# Finding the share of Mg replaced by Zn that gives Mg3Sn5O8 (P4mm) a set mean nearest-neighbour distance

rVV10 calculations in the unnamed plane-wave code are used to find the share of Mg replaced by Zn at which Mg3Sn5O8 (P4mm) has a mean nearest-neighbour distance of 2.0908 Å, to within 0.0007 Å. Calculations can be done at 0, 33.3, 66.7 and 100 % only.

Run 1 at 66.7 % yields 2.0997 Å. Above target. To find the direction, a second run at 100 %: 2.1059 Å. On a straight line through the last two runs, the target falls at about 19 %. The run at 33.3 %, closest to that, gives 2.0938 Å. Not far enough yet. 0 %, further on, yields 2.0912 Å. This is within the tolerance, so the search ends.

The full set of runs follows, in order of execution.

| share replaced (%) | mean nearest-neighbour distance (Å) |
|---|---|
| 66.7 | 2.0997 |
| 100 | 2.1059 |
| 33.3 | 2.0938 |
| 0 | 2.0912 |